For Co2NiSi6 (I4/mmm), the question is which biaxial strain in the (110) plane brings the mean nearest-neighbour distance to 2.3138 Å, within 0.0007 Å. This is answered by calculations with PBE in GPAW 26.7.0. Runs are limited to -0.8, 0, +0.8 and +1.6 %, and no intermediate settings are available.

The initial calculation at 0 % yields 2.3184 Å.

So far the value is too high. It is known that stretching a crystal usually moves its atoms apart. The search therefore moves to -0.8 %, which gives 2.3142 Å. The target value is thus reached within the tolerance, and the search ends at this point.